With HSE06@PBE in GPAW 26.7.0, 15 crystals that contain arsenic are calculated one at a time until a band gap within 0.1 eV of 0.9 eV is found. Geometries were taken from a prior relaxation with r2SCAN. The mean atomic mass of each candidate is already known and is listed below.

| candidate | structure | mean atomic mass (u) |
|---|---|---|
| Na4ZnAsP | R3m | 37.61 |
| K4CdAs2 | R-3m | 59.81 |
| InAsO4 | P3_121 | 42.29 |
| GaAs | R-3m | 72.32 |
| Al2GaAs2P | Imm2 | 50.75 |
| Al4GaInAs6 | C222 | 61.83 |
| SrAs2C | R-3m | 62.37 |
| Al4Bi2SbAs | P-42m | 90.32 |
| KAs4BrO6 | P6/mmm | 42.89 |
| Ga3As2P | Cm | 65.00 |
| Al3InAs2P2 | Pmm2 | 50.94 |
| AlInAs2 | P3m1 | 72.91 |
| Al4AsP3 | R3m | 34.47 |
| AlIn7AsP7 | Pm | 70.15 |
| Al2InAsP2 | Cm | 50.94 |

Within crystals that contain arsenic, the mean atomic mass and the band gap have so far tended to move in opposite directions, those with a higher mean atomic mass mostly having a smaller band gap. This informs the selection. Candidate 1: AlIn7AsP7. Result: 1.3 eV. This is too high, so a crystal with a higher mean atomic mass is taken next: AlInAs2, with 72.91 u. It gives 1.3 eV. Above target. Next: Al4Bi2SbAs, higher mean atomic mass (90.32 u). Result: 0.9 eV. The result matches the target of 0.9 eV, so this crystal is the one looked for, found after three runs.